Using AM05 in Quantum ESPRESSO, we searched for the pressure at which the minimum direct gap of CaMg2As2 (P-3m1) equalled 1.818 eV within 0.010 eV. We took the crystal structures as previously relaxed with PBEsol. Calculations were limited to the settings 0, 1, 2, 3 and 4 GPa.

Starting at 0 GPa, we found 1.587 eV.
With the first run at the end of the available range and its result too low, every remaining candidate lay on one side. We took 2 GPa next and obtained 1.741 eV.
The linear estimate from the last two runs was about 3.0 GPa. The closest setting available was 3 GPa, and it gave 1.811 eV.
This fell within the tolerance, so the search was complete after three runs.